Search over biaxial strain in the (110) plane for InBi (zinc blende). Target mean nearest-neighbour distance: 2.9278 Å within 0.0020 Å. Each run is a PBEsol calculation in VASP. The available settings are 0, +1, +2 and +3 %. No others can be run.

The first run is at +2 %. It gives 2.9248 Å.

The result is too low. From physics, stretching a crystal usually moves its atoms apart. That points to +3 % as the next setting. +3 % gives 2.9323 Å. Result: no available setting fits. The target of 2.9278 Å falls between +2 % and +3 %. Neither result is within the tolerance. Best result: +2 %, with 2.9248 Å. A straight line between the two would hit the target near +2.4 %.